## Finding the pressure that gives Mg2ZnCdO4 (P4/mmm) a chosen band gap

In this example we want to find the pressure at which the band gap of Mg2ZnCdO4 (P4/mmm) comes to 0.291 eV, within 0.007 eV. We answer this with calculations using PBEsol in VASP 6.6.1. Only 0, 3, 6 and 12 GPa are available as settings for the runs, and any answer must be chosen from among them.

To get started, we calculate at 0 GPa and obtain 0.153 eV. Since the first run sat at the edge of the available settings and its value was too low, all remaining candidates lie on one side. Of these, 3 GPa comes next, and it gives 0.191 eV. Using a straight line through the last two points, we estimate that the target lies at about 10.9 GPa. The run at 12 GPa, the nearest available setting, yields 0.292 eV. The result lies within the tolerance, which means the search is finished. Reaching 0.291 eV took three runs.